At which share of F replaced by H does CaF2 (fluorite) reach an extinction coefficient at 193 nm of 0.651, within 0.040? LDA calculations in Elk answer this. Before these calculations, the structures were relaxed using HSE06. The available settings are 0, 37.5, 50, 87.5 and 100 %, and no others.

First, at 87.5 %, the result is 1.018. Too high, and one run shows no direction, so a second run follows at 50 %: 0.643. The result is close enough to 0.651, so the search is complete after two runs.